Among 13 crystals of space group R3m that contain selenium, we calculate the minimum direct gap of one candidate at a time with G0W0@PBE in VASP, looking for one within 0.090 eV of 2.336 eV. The atomic positions and cell shapes come from an earlier relaxation with PBEsol. Each candidate's mean atomic mass is known in advance, as the table shows:

| candidate | mean atomic mass (u) |
|---|---|
| LiAlSe2 | 47.97 |
| NaBiTeSe | 109.64 |
| CuSbSeO | 70.07 |
| MgGeSeS | 51.99 |
| LiCoSeO | 40.21 |
| Zn3CdSeS3 | 60.46 |
| MgPbSeS | 85.63 |
| MgHgTeSe | 107.87 |
| ZnCdTeSe | 96.09 |
| SnPbTeSe | 133.12 |
| GePbSeS | 97.72 |
| Na2Li2TeSe | 44.41 |
| Cd2SeS | 83.96 |

Previous results give us a rule of thumb for crystals of space group R3m that contain selenium. When their mean atomic mass is higher, their minimum direct gap is mostly smaller, and this guides the choice.

ZnCdTeSe goes first, and its minimum direct gap comes out at 1.522 eV. The value lies below the target. A crystal with a lower mean atomic mass should help, so Zn3CdSeS3 (60.46 u) is next, giving 2.419 eV. That settles it: this crystal is the one we were after.